### Finding one of the copper-doped crystals with the wanted substitution energy

The question for this part of the work was which of 12 copper-doped crystals reaches a substitution energy of 1.107 eV, within 0.070 eV. We answered it with PET-OMat-S calculations in UPET, one candidate after another. The table below lists the distance to the site's neighbours of the candidates, taken from calculations carried out earlier.

| candidate | crystal structure | defect | mean distance to neighbours (Å) |
|---|---|---|---|
| NiAs2 | Pnnm | Cu-doped, cell of 24 atoms | 2.46 |
| Zn6TeS5 | P3m1 | Cu-doped, cell of 36 atoms | 2.34 |
| YMgAg | P-62m | Cu-doped, cell of 27 atoms | 2.99 |
| ScTi3Fe8 | R3m | Cu-doped, cell of 36 atoms | 2.46 |
| CoP3 | Im-3 | Cu-doped, cell of 32 atoms | 2.33 |
| CoNi3Si8 | Cmmm | Cu-doped, cell of 24 atoms | 2.40 |
| Mg4CdO5 | I4/m | Cu-doped, cell of 40 atoms | 2.20 |
| MnGaNi | P6_3/mmc | Cu-doped, cell of 36 atoms | 2.69 |
| CoP | Pnma | Cu-doped, cell of 32 atoms | 2.49 |
| LaMg2Al3 | P6/mmm | Cu-doped, cell of 36 atoms | 2.70 |
| MgMn2Te3 | P-3m1 | Cu-doped, cell of 36 atoms | 2.91 |
| AlPtMo6 | Pm-3 | Cu-doped, cell of 32 atoms | 2.76 |

Earlier results for copper-doped crystals show that those with a larger distance to the site's neighbours mostly have a lower substitution energy, and this was used to guide the choice of candidates.

For Cu-doped MgMn2Te3, the first candidate, the substitution energy turned out to be 0.206 eV. With the value below the target, we moved to Cu-doped MnGaNi, whose distance to the site's neighbours of 2.69 Å is smaller, and found 0.334 eV. Since the value lay below the target, the next candidate was Cu-doped ScTi3Fe8, which has a smaller distance to the site's neighbours of 2.46 Å, and its calculation returned 0.546 eV. This is too low, so we turned next to a crystal with a smaller distance to the site's neighbours, namely Cu-doped Zn6TeS5, whose distance to the site's neighbours is 2.34 Å. It gave 1.094 eV. This is the crystal that was sought, so the search ended here after four runs.